What share of Br replaced by Se brings the maximum gap near the Fermi level of BeBr2 (Ibam) to 3.83 eV? We accept anything within 0.07 eV and find it with PBEsol+D3 calculations in GPAW. Before any of this, the structures had already been relaxed with r2SCAN+D3(BJ). The list of possible settings is short: 0, 5, 12.5 and 25 %. Nothing outside that list can be run.

First we try 25 %. The result is 3.57 eV. Starting at the edge of the available settings gave a value below what we want. Nothing lies past that edge, so the search can only continue inward, with 12.5 %. That run gives 3.80 eV. The answer is 12.5 %, with 3.80 eV. That makes two runs altogether.